At which biaxial strain in the (10-10) plane does the mean nearest-neighbour distance of AlInSbP (P3m1) reach 2.5736 Å, within 0.0020 Å? Calculations with SevenNet-l3i5 in SevenNet answer this question. For this search, the permitted settings are -2.4, -1.6, -0.8 and 0 % and no others.

Starting at 0 %, the calculation yields 2.5857 Å. It is known that stretching a crystal usually moves its atoms apart. As the current value is too high, the next setting is −0.8 %, and it gives 2.5738 Å. This lies within the tolerance, and the search ends here.